### Search of films with (11-20) faces by ionisation energy

Task: among 16 films with (11-20) faces, find one with an ionisation energy of 4.133 eV, within 0.080 eV. Each candidate is calculated in turn with LDA in CP2K. The structures come from an earlier relaxation with r2SCAN.

Earlier calculations provide the band gap. The table shows it for each candidate.

```
candidate          crystal structure             film  band gap (eV)
CdSiSbN(11-20)                  P3m1            7.8 Å           1.05
In3P2N(11-20)                   P3m1            5.9 Å           0.46
SiSn(11-20)                 wurtzite  4.2 Å, H-capped           2.72
ScGa3C3(11-20)                 P-6m2            8.6 Å           0.25
GaInF6(11-20)                    R-3           12.9 Å           2.99
Al2In3As5(11-20)                 R3m            8.4 Å           1.14
Sn2Pb3Se4S(11-20)                R3m            8.5 Å           0.87
Zn2Cd2HgS5(11-20)                R3m            4.0 Å           2.12
AlBN2(11-20)                    P3m1            7.1 Å           2.52
CaZrNi2Sb2(11-20)                R3m            8.7 Å           0.19
CdPbSeS(11-20)                   R3m            8.1 Å           1.37
Mg3Se2S(11-20)                  P3m1            6.2 Å           2.51
ZnCdHgTe3(11-20)                P3m1            9.0 Å           1.23
InBP2(11-20)                    P3m1            3.6 Å           0.84
GaInAsN(11-20)                   R3m            7.2 Å           0.27
Cd5Te4S(11-20)                   R3m            6.8 Å           1.46
```

The rule for films with (11-20) faces is simple. A larger band gap mostly comes with a higher ionisation energy. So band gap guides the search.

In3P2N(11-20) is calculated first. Its ionisation energy is 5.218 eV.

The value is too high. A smaller band gap should help, so we try CaZrNi2Sb2(11-20) (0.19 eV). It gives 3.995 eV.

A linear estimate from the last two results gives a band gap of about 0.22 eV. The closest remaining candidate is ScGa3C3(11-20) (0.25 eV). Its result is 4.148 eV.

This crystal fits. The search stops here.